**Finding the right change in volume per atom among bismuth-doped crystals**

Among 9 bismuth-doped crystals, is there one whose change in volume per atom comes to 2.79 %, within 0.10 %? The change in volume per atom of each candidate is worked out in turn, using MACE-MPA-0 in MACE.

Here are the candidates alongside their distance to the site's neighbours, as found in earlier calculations.

| candidate | crystal structure | defect | mean distance to neighbours (Å) |
|---|---|---|---|
| ZrO2 | P4_2/nmc | Bi-doped, cell of 24 atoms | 2.270 |
| InCdSbTe | R3m | Bi-doped, cell of 28 atoms | 2.921 |
| HfSnO4 | Cmmm | Bi-doped, cell of 24 atoms | 2.240 |
| WN | WC type | Bi-doped, cell of 36 atoms | 2.342 |
| W2Mo3Si3 | Ibam | Bi-doped, cell of 32 atoms | 2.712 |
| MgCdS2 | R3m | Bi-doped, cell of 28 atoms | 2.802 |
| CaWO4 | I4_1/a | Bi-doped, cell of 48 atoms | 2.470 |
| Hg4TeS3 | P-43m | Bi-doped, cell of 32 atoms | 2.837 |
| BeCd2HgSe4 | Pmm2 | Bi-doped, cell of 32 atoms | 2.736 |

Looking at earlier results for bismuth-doped crystals, a larger distance to the site's neighbours generally comes with a smaller change in volume per atom. This trend, limited to bismuth-doped crystals, shapes the search.

1. Beginning with Bi-doped ZrO2, we obtain a change in volume per atom of 3.15 %.
2. Since the value is above the target, a crystal with a larger distance to the site's neighbours comes next. Bi-doped WN, whose distance to the site's neighbours is 2.342 Å, yields 2.78 %.

This crystal is the one the search set out to find.